The task in this entry is to find the biaxial strain in the (100) plane at which the density of BaSrO4 (Cmmm) comes to 4.96 g/cm³, with a tolerance of 0.01 g/cm³. I use MACE-MPA-0 in MACE 0.3.16. The available settings are limited to -1, -0.5, 0, +0.5 and +1 %. No other settings can be run.

At +0.5 % the result is 4.89 g/cm³.

So far the result is too low. It is known that stretching a crystal usually lowers its density. This points me to -0.5 %, and that run gives 4.96 g/cm³. This is within the tolerance, so I stop here.